# Search among crystals of space group Cm for a specified value of the formation energy

Among 8 crystals of space group Cm, the one with a formation energy of -0.903 eV/atom, within 0.030 eV/atom, is sought. The formation energy is calculated for one candidate at a time with r2SCAN+D3(BJ) in the unnamed plane-wave code.

The following table lists the volume per atom of the candidates as determined in earlier calculations.

\begin{tabular}{lr}
\hline
candidate & volume per atom (Å³) \\
\hline
Ga4Te3S & 28.2 \\
Mo5Te2Se8 & 21.6 \\
Al3GaGeSb2Te & 27.6 \\
Ga3In3TeSe5 & 28.0 \\
Ga2Se3S2 & 23.5 \\
Zr3TiSe4S4 & 23.5 \\
WMo3Se4S4 & 19.3 \\
BiSbTe3 & 33.9 \\
\hline
\end{tabular}

Among crystals of space group Cm, earlier results indicate that the formation energy is mostly higher where the volume per atom is larger. This trend was used in selecting candidates. Starting with Ga2Se3S2, a value of -0.451 eV/atom is obtained. As the value exceeds the target, a candidate with a smaller volume per atom is chosen, namely WMo3Se4S4 (19.3 Å³), which yields -0.885 eV/atom. This crystal is thus the one sought, and no further candidates were calculated. In total, two runs were made.